We sought, among 15 crystals of four elements, a crystal with a minimum direct gap of 0.914 eV, within 0.100 eV. The minimum direct gap was calculated for one candidate at a time with MS2 in GPAW. Structural relaxation had been carried out with PBE before the present calculations.

The mean atomic mass of each candidate is already known and is listed below.

\begin{tabular}{lr}
\hline
candidate & mean atomic mass (u) \\
\hline
Mg5HgTe4Se2 (P3m1) & 82.5 \\
ZrHfSi2O8 (I-4) & 37.8 \\
RbKZn2F6 (Fm-3m) & 36.9 \\
Al2GaBN4 (Pm) & 23.8 \\
Na2Tl2PBr (P4mm) & 94.3 \\
AlGa5As3P3 (Pm) & 57.8 \\
Ba2TiPbO6 (Amm2) & 62.6 \\
Mg3TeSeS (P3m1) & 51.9 \\
K2CdSiSe4 (I-4) & 66.8 \\
Ba2TiSnO6 (Amm2) & 53.7 \\
AlIn3SbAs3 (Pmm2) & 89.7 \\
Al3GaAs2P2 (Pmm2) & 45.3 \\
AlGa5SbAs5 (Pm) & 72.7 \\
TlAuSnF6 (P3m1) & 70.4 \\
AlGaInP3 (Cm) & 50.7 \\
\hline
\end{tabular}

Earlier results for crystals of four elements show that those with a higher mean atomic mass mostly have a smaller minimum direct gap, and this trend was used to guide the choice of candidates.

The first calculation, for AlIn3SbAs3, yields a minimum direct gap of 0.196 eV. Since the result is too low, a candidate with a lower mean atomic mass was selected, namely Mg5HgTe4Se2 (82.5 u), which gives 0.969 eV. The calculation for Mg5HgTe4Se2 yields 0.969 eV, satisfying the target. This concluded the search after two runs.